The search covers 10 crystals of space group R3m, and ends when a candidate with a shear modulus of 41.4 GPa, within 3.0 GPa, is found. Each MACE-MPA-0 calculation is done in MACE.

Each candidate's mean nearest-neighbour distance is already known from earlier work and is given in the table below.

```
candidate    mean nearest-neighbour distance (Å)
Li4CdAu2Sn                                2.8041
HfWCN                                     2.2005
HfTiWC2                                   2.1644
Al2Ga3As2N3                               2.0838
Ga8As4P3N                                 2.2938
ZnSnTeC                                   2.2268
Al2In3As4P                                2.5189
MgCo4O5                                   1.9972
AlGa7P6N2                                 2.2217
Be3HgTe2S2                                2.3364
```

The choice is guided by earlier results for crystals of space group R3m: in these, the shear modulus is mostly lower where the mean nearest-neighbour distance is larger.

The first candidate is Ga8As4P3N, with a shear modulus of 36.7 GPa. The value is below the target. The next candidate has a smaller mean nearest-neighbour distance: ZnSnTeC, at 2.2268 Å, which gives 14.7 GPa. ZnSnTeC goes against the expected trend, moving the result away from the target. Other factors besides the mean nearest-neighbour distance must matter. As the result is too low, the search moves to a smaller mean nearest-neighbour distance, choosing Al2Ga3As2N3 (2.0838 Å). This gives 31.3 GPa. Since this lies below the target, the next candidate is MgCo4O5, with a smaller mean nearest-neighbour distance of 1.9972 Å. It gives 43.4 GPa. With this result the crystal sought has been found, and the search ends.